CuCl (zinc blende): Poisson's ratio as controlled by share of Cl replaced by Br

The aim is to find the share of Cl replaced by Br at which CuCl (zinc blende) has a Poisson's ratio of 0.440 (tolerance 0.001). Calculations were run with LDA in SIESTA. The available settings are limited to 0, 25, 50, 75 and 100 %.

The search begins at 25 %, which yields 0.433. As the result falls short of the target and one run cannot indicate the way to go, a further calculation is done at 75 %, with a result of 0.424.

As the step went in the wrong direction, 0 % is tried instead, with a result of 0.440. As this is close enough to the target of 0.440, no further runs were needed.